Among 10 crystals of space group Pm, one with a shear modulus of 34.8 GPa, within 2.0 GPa, is sought. The shear modulus is calculated for one candidate after another with SevenNet-l3i5 in SevenNet.

Earlier calculations give the following values of the volume per atom for the candidates.

```
candidate,volume per atom (Å³)
Ga3In3TeSe5,25.23
AlGaSb2N4,14.99
Ru4Si3Ge,14.21
TaNbIr4Mo2Si4,14.76
PtRu3SiGe3,15.10
Mg3CdCo2Te6,30.56
PdPt3Ge4,16.88
SrPbS2O6,15.23
Al2GaInSb2As2,28.23
Ag2PdSn,18.27
```

Earlier results for crystals of space group Pm indicate that a larger volume per atom mostly comes with a lower shear modulus, and the candidates are chosen with this in mind.

The first candidate is SrPbS2O6, for which a shear modulus of 21.2 GPa is obtained. This is too low, so a crystal with a smaller volume per atom is taken next: Ru4Si3Ge, with 14.21 Å³. It gives 70.3 GPa. From a linear estimate through the last two results, the target corresponds to a volume per atom of about 14.95 Å³. The closest remaining candidate is AlGaSb2N4, with 14.99 Å³, which yields 35.2 GPa. The target value of 34.8 GPa is reached with this crystal, after three runs in total.